We have 14 crystals that contain hafnium and want the one with an elastic constant C13 of 144.3 GPa, allowing 5.0 GPa. The elastic constant C13 is calculated with SevenNet-l3i5+D3(BJ) in SevenNet for one candidate at a time.

We start from the volume per atom of each candidate, which earlier calculations provide. The values are collected below.

```json
[
  {"candidate": "HfZn2SiO6", "structure": "R3", "volume per atom (Å³)": 10.080},
  {"candidate": "HfZn2SnO6", "structure": "R3", "volume per atom (Å³)": 11.604},
  {"candidate": "HfSiC2", "structure": "P6_3mc", "volume per atom (Å³)": 13.266},
  {"candidate": "HfZn2PbO6", "structure": "R3", "volume per atom (Å³)": 12.080},
  {"candidate": "Zr3HfS8", "structure": "R-3m", "volume per atom (Å³)": 22.311},
  {"candidate": "HfZn2GeO6", "structure": "R3", "volume per atom (Å³)": 10.671},
  {"candidate": "Zr4HfO10", "structure": "I4/mmm", "volume per atom (Å³)": 11.105},
  {"candidate": "ZrHfSiGeO8", "structure": "I-4", "volume per atom (Å³)": 10.193},
  {"candidate": "RbHf2AlS6", "structure": "P4/mmm", "volume per atom (Å³)": 24.876},
  {"candidate": "Sr2HfTiO6", "structure": "P4mm", "volume per atom (Å³)": 13.110},
  {"candidate": "HfSn4Se10", "structure": "P-3m1", "volume per atom (Å³)": 25.928},
  {"candidate": "Ba2Hf7S16", "structure": "R-3", "volume per atom (Å³)": 22.182},
  {"candidate": "HfZn4SiO8", "structure": "I-4", "volume per atom (Å³)": 12.654},
  {"candidate": "HfSe2", "structure": "CdI2 type", "volume per atom (Å³)": 24.486}
]
```

We pick candidates with one trend in mind. In earlier results for crystals that contain hafnium, a larger volume per atom mostly came with a lower elastic constant C13.

We start with Ba2Hf7S16. Its elastic constant C13 is 58.1 GPa. Since we are below the target, we move to a smaller volume per atom and try HfZn2SnO6, with a volume per atom of 11.604 Å³. This gives 118.2 GPa. The result is below the target. We therefore pick a crystal with a smaller volume per atom, HfZn2SiO6 (10.080 Å³), and get 145.5 GPa. We are within the tolerance now, so the search stops here with this crystal after three runs.